We have 12 crystals of space group R-3m to choose from. We want one with an effective electron mass of 0.26 mₑ, give or take 0.02 mₑ. Each candidate is calculated in turn with PBE in VASP 6.6.1. We already know the band gap of each candidate from earlier calculations:

```
candidate	band gap (eV)
LiSbTe2	0.71
Zr4BiSb3O14	2.12
Na7AgO4	0.92
BaMgCl2F2	2.62
K2Sn2O3	1.23
K4ZnP2	0.95
Rb2Sn2O3	1.23
Na2Sn2O3	1.55
CsS2O6	0.75
LiInO2	2.22
KLaO2	3.87
LiAlF4	6.40
```

Among crystals of space group R-3m, a larger band gap mostly goes with a larger effective electron mass, according to earlier results. That helps us pick the next candidate.

First candidate: LiInO2. Its effective electron mass is 0.32 mₑ. That is too high. So next we pick a crystal with a smaller band gap: Na2Sn2O3, at 1.55 eV. It gives 0.31 mₑ. This is too high, so we go to a crystal with a smaller band gap. That is K2Sn2O3, with 1.23 eV. Its result is 0.31 mₑ. We are above the target. So we look for a smaller band gap. Na7AgO4, at 0.92 eV, gives 0.44 mₑ. Na7AgO4 moved us away from the target. The band gap alone does not decide the result. The search continues. We are above the target. So we look for a smaller band gap. LiSbTe2, at 0.71 eV, gives 0.15 mₑ. The result is too low. We move to a larger band gap and take CsS2O6 (0.75 eV). It gives 0.25 mₑ. It meets the target within the tolerance. We have found our crystal.